### Which of the films with (001) faces that contain oxygen has the wanted work function?

The task: find, among 9 films with (001) faces that contain oxygen, a crystal whose work function is 3.10 eV, within 0.10 eV. Each candidate gets its own r2SCAN calculation in VASP. Previous calculations supply the mean nearest-neighbour distance for all candidates, which the table shows.

```
candidate     crystal structure    film  mean nearest-neighbour distance (Å)
Ba2IrO4(001)             I4/mmm  19.8 Å                                 2.23
TiRuO4(001)              P2_1/c   7.3 Å                                 1.88
PtO2(001)                  Pnnm   6.3 Å                                 1.95
SbO2(001)                  C2/c  11.7 Å                                 2.00
LiTiO2(001)            I4_1/amd   8.4 Å                                 2.01
LiFeO2(001)            I4_1/amd   6.1 Å                                 2.01
CsO2(001)                I4/mmm  14.3 Å                                 1.87
Sr2CrO4(001)             I4/mmm   6.3 Å                                 2.12
MoO2(001)              P4_2/mnm   6.7 Å                                 1.92
```

The choice follows a trend seen in earlier results for films with (001) faces that contain oxygen. Those with a larger mean nearest-neighbour distance mostly have a smaller work function. We begin the search with MoO2(001) and obtain 4.13 eV. We need a lower value, so we choose SbO2(001), with a larger mean nearest-neighbour distance of 2.00 Å. Its result is 6.62 eV. Contrary to the rule of thumb, SbO2(001) takes us further from the target. Clearly, the mean nearest-neighbour distance is not all that counts. Since the value lies above the target, we move to a larger mean nearest-neighbour distance and take Ba2IrO4(001), at 2.23 Å. It yields 2.16 eV. The result falls short, so we pick Sr2CrO4(001), whose mean nearest-neighbour distance is smaller at 2.12 Å. We obtain 3.08 eV. That value matches the target, 3.10 eV, and the search ends after four runs.